Task: among 8 crystals of space group P-43m, find one with a mean nearest-neighbour distance of 2.531 Å, within 0.020 Å. The mean nearest-neighbour distance is calculated one candidate at a time with CHGNet 0.3.0 in the chgnet package. The mean atomic mass is already known for every candidate:

| candidate | mean atomic mass (u) |
|---|---|
| Ga4Bi3P | 117.10 |
| Ga4AsN3 | 49.48 |
| Al3InP4 | 39.96 |
| Si7C | 26.08 |
| Ge3Sn4C | 88.09 |
| Ga4SbAs3 | 78.18 |
| MnInF4 | 40.96 |
| Si3Ge5 | 55.93 |

For crystals of space group P-43m, a higher mean atomic mass has mostly come with a larger mean nearest-neighbour distance in earlier results, and the choice uses this. Ga4AsN3 comes first, with a mean nearest-neighbour distance of 2.096 Å. Below target, so Ga4Bi3P is chosen for its higher mean atomic mass of 117.10 u. It yields 2.531 Å. Done in two runs: this crystal is the one that was looked for.